The task was to find the biaxial strain in the (001) plane at which the maximum zone-centre phonon frequency without LO shift of Zr3TiN4 (P4/mmm) reached 604.4 cm⁻¹, within 0.8 cm⁻¹. This was answered with calculations using PBE in the unnamed code. The available settings were -0.75, 0, +0.75 and +1.5 %, and no runs were made at other values.

The search began with a run at 0 % and a result of 599.2 cm⁻¹. The value was below the target. Since a single run gave no direction, we tried +1.5 % next, which gave 610.5 cm⁻¹. A linear estimate from the last two runs put the target at about +0.69 %, so we ran at +0.75 %, the closest setting available. It gave 604.7 cm⁻¹. That met the target: at +0.75 %, the result was 604.7 cm⁻¹, after three runs in total.